I had 10 crystals that contain gallium and wanted one with a minimum direct gap of 0.916 eV, give or take 0.050 eV. Using r2SCAN in GPAW, I calculated the minimum direct gap for one candidate after another.

Before choosing, it helps to look at the mean nearest-neighbour distance of the candidates, which earlier calculations have already supplied. The table below gathers them.

```
candidate          mean nearest-neighbour distance (Å)
GaInS3 (P6_3/mmc)                               2.4594
Ga3As2P (I-4m2)                                 2.4213
Ga3InAs4 (Amm2)                                 2.4796
Ga3Fe (P4_2/mnm)                                2.3543
Ga2HgSe4 (I-4)                                  2.4625
AlGa2Sb3 (Cm)                                   2.6545
Al5GaAs6 (Cm)                                   2.4596
GaAlAs2 (P-4m2)                                 2.4584
GaAgTe2 (I-42d)                                 2.6736
Ga2In6Te7S (Amm2)                               2.8291
```

For crystals that contain gallium, earlier results show a clear tendency: a larger mean nearest-neighbour distance mostly comes with a smaller minimum direct gap. I let this guide the choice.

First up is Ga2In6Te7S, with a minimum direct gap of 0.168 eV.

That is too low, so next comes a crystal with a smaller mean nearest-neighbour distance: AlGa2Sb3, with 2.6545 Å. It gives 0.662 eV.

The value is too low, so the next candidate has a smaller mean nearest-neighbour distance: Ga3InAs4, at 2.4796 Å, giving 0.417 eV.

Against the rule of thumb, the result for Ga3InAs4 drifted away from the target. The mean nearest-neighbour distance alone does not decide, and I went on. Since the value is too low, I chose Ga3Fe, with a mean nearest-neighbour distance of 2.3543 Å, which is smaller. The result is 0.903 eV.

This is the crystal I was looking for, and the search ends after four runs.